Locating a target value of elastic constant C11 among crystals that contain silver

Which of 11 crystals that contain silver has an elastic constant C11 of 72.9 GPa within 6.0 GPa? To answer this, candidates were calculated one after another using PET-OMAD-S as implemented in UPET.

Each candidate's formation energy is already known from earlier calculations, and the values are tabulated as follows.

<table>
<tr><th>candidate</th><th>structure</th><th>formation energy (eV/atom)</th></tr>
<tr><td>CuAgAu</td><td>I4mm</td><td>0.00</td></tr>
<tr><td>SrAl2Ag2</td><td>I4/mmm</td><td>−0.25</td></tr>
<tr><td>InAgS2</td><td>I-42d</td><td>−0.43</td></tr>
<tr><td>MgAg2Au</td><td>Heusler</td><td>−0.22</td></tr>
<tr><td>Cd3Ag3AsP2</td><td>P-6</td><td>0.10</td></tr>
<tr><td>LaAgPb5</td><td>P4/mmm</td><td>−0.14</td></tr>
<tr><td>AgSbTeSe</td><td>R3m</td><td>−0.13</td></tr>
<tr><td>AgPd2Sn</td><td>F-43m</td><td>−0.29</td></tr>
<tr><td>NaAg2SbS4</td><td>I-42m</td><td>−0.33</td></tr>
<tr><td>Cu2AgPt</td><td>P4/mmm</td><td>−0.05</td></tr>
<tr><td>YTaGa3Ag3</td><td>P-4m2</td><td>−0.14</td></tr>
</table>

Earlier results for crystals that contain silver show that those with a higher formation energy mostly have a higher elastic constant C11, and this trend was used to guide the choice of candidates.

The first candidate is Cu2AgPt, for which the elastic constant C11 comes out at 284.2 GPa.

Since the result is too high, a candidate with a lower formation energy was selected, namely InAgS2 (−0.43 eV/atom), which gives 73.4 GPa.

This is the crystal sought, identified after two runs.